The question here is which of 15 phosphorus-doped crystals has a maximum gap near the Fermi level of 0.81 eV, within 0.09 eV. The maximum gap near the Fermi level is calculated with PBEsol in VASP 6.6.1, for one candidate at a time. For each of the candidates, the change in volume per atom has been determined in previous calculations. The values are as follows.

| candidate | crystal structure | defect | change in volume (%) |
|---|---|---|---|
| Mg3Zn2O5 | R-3m | P-doped, cell of 40 atoms | 4.5 |
| Al4C3 | R-3m | P-doped, +1.5% biaxial strain in the (0001) plane, cell of 28 atoms | 2.1 |
| NbInC2 | P6_3mc | P-doped, cell of 32 atoms | 2.4 |
| Cd3Se2S | R3 | P-doped, cell of 24 atoms | -0.1 |
| NaNO3 | R-3c | P-doped, cell of 30 atoms | 1.9 |
| Mg7ZnO8 | P2/m | P-doped, cell of 32 atoms | 6.7 |
| Si7SnC8 | Cm | P-doped, cell of 32 atoms | 3.6 |
| GaAgTe2 | I-42d | P-doped, cell of 32 atoms | 0.6 |
| NaInSe2 | R-3m | P-doped, cell of 28 atoms | -0.5 |
| SrHfO3 | I4/mcm | P-doped, cell of 30 atoms | 4.2 |
| Zn2TeSe | P3m1 | P-doped, cell of 36 atoms | -2.3 |
| Cd3TeSe2 | P2_1 | P-doped, cell of 24 atoms | -1.3 |
| GaAlN2 | Cm | P-doped, cell of 24 atoms | 5.8 |
| ZrO2 | I4_1/amd | P-doped, cell of 30 atoms | 2.6 |
| LaScTa2O8 | Cm | P-doped, cell of 24 atoms | -0.3 |

For phosphorus-doped crystals, earlier results suggest a simple guide: a larger change in volume per atom usually comes with a larger maximum gap near the Fermi level. The choice of candidates follows this rule.

1. Taking P-doped LaScTa2O8 as the first candidate, we obtain a maximum gap near the Fermi level of 1.42 eV.
2. To bring the result down, a crystal with a smaller change in volume per atom is chosen, namely P-doped Zn2TeSe at -2.3 %, and it yields 0.56 eV.
3. Joining the last two results by a straight line suggests a change in volume per atom of about -1.7 % for the target. Among the crystals not yet calculated, P-doped Cd3TeSe2, with -1.3 %, lies nearest, and its result is 0.36 eV.
4. With P-doped Cd3TeSe2 the result moves away from the target rather than towards it. The change in volume per atom is thus not all that matters, though it still guides the further search. To raise the result, a crystal with a larger change in volume per atom is chosen, namely P-doped NaInSe2 at -0.5 %, and it yields 0.90 eV.

This meets the target 0.81 eV within the tolerance, and the search among the crystals concludes after four runs.